The aim is to find the biaxial strain in the (0001) plane that brings the mean nearest-neighbour distance of MoTeSe (P-6m2) to 2.6303 Å, within 0.0005 Å. This is done by a sequence of calculations with PBE+D3(BJ) in GPAW. The settings open to calculation are restricted to 0, +0.5, +1 and +1.5 %.

The search is begun at 0 %, where 2.6208 Å is obtained. The value obtained so far is too low. Since stretching a crystal usually moves its atoms apart, the next run is made at +1 %, which gives 2.6273 Å. From a straight line through the two most recent results, the target is expected at about +1.46 %. At +1.5 %, the closest setting available, 2.6306 Å is obtained. The deviation from the target of 2.6303 Å is within the tolerance, so the search stops here, after three runs in all.